## Volume per atom across crystals of space group Pna2_1: a screening study

Using MACE-MPA-0 in MACE, candidates from 12 crystals of space group Pna2_1 are calculated one after another to find a volume per atom of 25.20 Å³, within 0.60 Å³. Known in advance, the mean atomic mass of the candidates is shown below.

| candidate | mean atomic mass (u) |
|---|---|
| CdTiO3 | 41.7 |
| InAgS2 | 71.7 |
| CrInO3 | 43.0 |
| Al2O3 | 20.4 |
| BeSiN2 | 16.3 |
| MgGeN2 | 31.2 |
| MgZnO2 | 30.4 |
| AlCuO2 | 30.6 |
| CsAlSiO4 | 36.0 |
| ScAlN2 | 25.0 |
| Sc2O3 | 27.6 |
| MgSiAs2 | 50.6 |

Among crystals of space group Pna2_1, a higher mean atomic mass has mostly gone with a larger volume per atom in earlier results. The choice of candidates follows this trend. Starting with MgGeN2, the calculation gives 12.20 Å³. With the result too low, InAgS2 is chosen for its higher mean atomic mass of 71.7 u. It yields 25.45 Å³. This crystal is the one the search was looking for, found after two runs.